**Finding the biaxial strain in the (100) plane that gives SnSiO4 (Cmmm) the right maximum zone-centre phonon frequency without LO shift**

At what biaxial strain in the (100) plane does SnSiO4 (Cmmm) arrive at a maximum zone-centre phonon frequency without LO shift of 787.2 cm⁻¹, give or take 3.0 cm⁻¹? The search below answers this with PBE calculations in VASP 6.6.1. Runs are available at -1.6, -0.8, 0, +0.8 and +1.6 % and at no other settings.

A first calculation at +1.6 % yields 776.1 cm⁻¹. Since the opening run was already at an extreme setting and fell short, the search could only move in one direction from there. It turned next to 0 %, which yields 801.6 cm⁻¹.

A straight line through the last two runs reaches the target at about +0.90 %. The nearest available setting is +0.8 %, which gives 787.5 cm⁻¹. The result sits close enough to the target to count as a hit, and the search finishes after three runs.